Here we have 17 films that contain nickel, and we want the one whose density of states near the Fermi level is 0.382 states/eV per atom, within 0.030 states/eV per atom. We'll compute density of states near the Fermi level candidate by candidate with r2SCAN in VASP. The table below collects the mean nearest-neighbour distance of the candidates, as found in earlier calculations.

```
candidate	crystal structure	film	mean nearest-neighbour distance (Å)
NiSi(101)	P4/mmm	10.1 Å	2.3994
TiNiGe2(100)	Pmn2_1	3.9 Å	2.4393
NiPdSiGe(100)	Pmn2_1	6.7 Å	2.3150
Ni2Cu3(001)	C2/m	7.9 Å	2.4150
TiAlNi2(110)	Heusler	8.2 Å	2.4541
GaNiIrBi(100)	Pmn2_1	5.9 Å	2.5011
Zr2Ni(101)	I4/mcm	4.0 Å	2.4975
YNiC2(010)	Amm2	9.0 Å	1.7943
NiSe(10-10)	NiAs type	6.3 Å	2.4261
CoNiSiGe(010)	Pmc2_1	11.6 Å	2.2631
CoNiGe2(010)	Pmn2_1	15.9 Å	2.3262
LaNi2As2(101)	I4/mmm	7.6 Å	2.4352
AlNi(100)	C2/m	10.7 Å	2.4220
ZrAlNi(10-10)	P-62m	5.9 Å	2.5213
LaNi2Si(11-20)	R-3m	8.0 Å	2.4539
Ni3Sn(0001)	P6_3/mmc	4.2 Å	2.4734
Ni2Si(111)	antifluorite	6.1 Å	2.2370
```

Here's a helpful pattern: among films that contain nickel, the mean nearest-neighbour distance and the density of states near the Fermi level tend to rise together. A larger mean nearest-neighbour distance mostly means a higher density of states near the Fermi level.

1. The first candidate is LaNi2As2(101), which gives 0.766 states/eV per atom.
2. Since the result is above the target, we pick Ni2Si(111) with its smaller mean nearest-neighbour distance of 2.2370 Å. That gives 0.297 states/eV per atom.
3. From a straight line through the last two results, the target sits at about 2.2729 Å in mean nearest-neighbour distance. Nearest of the remaining candidates is CoNiSiGe(010) (2.2631 Å), which gives 0.326 states/eV per atom.
4. Since the result is below the target, we pick NiPdSiGe(100) with its larger mean nearest-neighbour distance of 2.3150 Å. That gives 0.395 states/eV per atom.

So the search stops here: this crystal is the one, found after four runs.